Finding a target volume per atom among crystals that contain aluminium

I looked among 10 crystals that contain aluminium for a volume per atom of 17.32 Å³, within 0.70 Å³. The volume per atom was calculated for one candidate after another, with r2SCAN in VASP. The mean atomic mass of each candidate is already known and is listed below.

| candidate | structure | mean atomic mass (u) |
|---|---|---|
| ZrHf3Al12 | Amm2 | 59.4 |
| Al2Co3Ni2Cu3 | Pm | 53.9 |
| Al2GaB3Sb6 | P3m1 | 73.9 |
| Al4Ni3Ag | Im-3m | 49.0 |
| K2AlInTe4 | I-42m | 91.3 |
| Zr3AlC2 | P6_3/mmc | 54.1 |
| HfAlPd | half-Heusler | 104.0 |
| Al3Sb2As | P3m1 | 66.6 |
| AlGa5Sb6 | Cm | 92.2 |
| ScAl3N4 | Pm | 22.7 |

I relied on a trend seen in earlier results for crystals that contain aluminium: where the mean atomic mass is higher, the volume per atom is mostly larger as well.

The first candidate is ScAl3N4, and its volume per atom comes out as 11.33 Å³.

Since the result is too low, the next candidate has a higher mean atomic mass. I chose Al4Ni3Ag (49.0 u), which gives 12.78 Å³.

That is too low, so I turned next to a crystal with a higher mean atomic mass: ZrHf3Al12, whose mean atomic mass is 59.4 u. It gives 16.91 Å³.

So this is the crystal that the search was meant to find, reached after three runs.